Among 12 crystals that contain sulfur, the aim is to find one with a volume per atom of 31.3 Å³, within 0.4 Å³, by calculating the volume per atom with PBE in VASP 6.6.1 for one candidate after another.

Listed below is the mean atomic mass of every candidate, which is known in advance.

```
candidate,structure,mean atomic mass (u)
Ge3SeS5,C2,51
In3CuTe2S3,P-62m,84
Hf2TiVS8,Pm,59
Mg4CdS5,R3m,37
ZnCd3Te2S2,Pm,90
CdHg3Te2SeS,Cm,135
GePb5Se2S4,C2/m,116
SiGe2SnS8,C2,46
MgZn2CdS4,P-42m,49
ScAgTeS,P1,78
SnPb3S4,Cmmm,109
Ge3SnTe2SeS,Pm,88
```

Earlier results for crystals that contain sulfur show that those with a higher mean atomic mass mostly have a larger volume per atom, which guides the choice among these candidates. For MgZn2CdS4, the first candidate, the result is 22.3 Å³. Next, because the value is too low, comes CdHg3Te2SeS, whose mean atomic mass of 135 u is higher. Its result is 32.6 Å³. Linear estimation from the last two results suggests a mean atomic mass of about 124 u. Nearest among those left is GePb5Se2S4, with 116 u, which gives 26.9 Å³. No crystal was found. According to the guiding rule and the values computed so far, the wanted structure should have a mean atomic mass between 116 u and 135 u, but no untried candidate has a value in that range. The closest result was the 32.6 Å³ obtained for CdHg3Te2SeS.